The aim is to find the share of Zr replaced by Hf at which Zr3Ti4NbSi8 (Pmm2) has a density of 6.157 g/cm³ (tolerance 0.090 g/cm³). Calculations were run with PET-OMat-S in UPET 0.3.1. The available settings are limited to 0, 33.3, 66.7 and 100 %.

Run 1 is at 100 % and gives 6.732 g/cm³.

The first run used a setting at one end of the available range, and its value was too high. Only settings on one side therefore remain, and the next is 66.7 %, which gives 6.152 g/cm³.

That lies close enough to 6.157 g/cm³, and the search stops after two runs.

An interpolation between the calculated points places exactly 6.157 g/cm³ at about 67.0 %.